For BeHgS2 (R3m), we look for the strain along [0001] under uniaxial stress giving a transverse speed of sound of 2.281 km/s, accepting results within 0.003 km/s. The calculations use PBEsol in Quantum ESPRESSO. Runs are possible at 0, +1.2, +2.4 and +3.6 % and at no other setting.

We start at +1.2 %, which gives 2.246 km/s. The value is below the target. With only one point, the direction is not yet known, so the next run is at 0 %, giving 2.204 km/s. A straight line through the last two runs reaches the target at about +2.2 %. The nearest available setting is +2.4 %, which gives 2.274 km/s. Still short of the target, although the direction was correct. A run further on, at +3.6 %, returns 2.290 km/s. Neither +2.4 % nor +3.6 % gives a result within the tolerance, although the target of 2.281 km/s lies between their values and no setting exists between them. The best available is +2.4 % with 2.274 km/s. By straight-line interpolation, the target would be reached at about +2.9 %.

A complete list of the runs, in chronological order, is given below.

| strain (%) | transverse speed of sound (km/s) |
|---|---|
| 1.2 | 2.246 |
| 0 | 2.204 |
| 2.4 | 2.274 |
| 3.6 | 2.290 |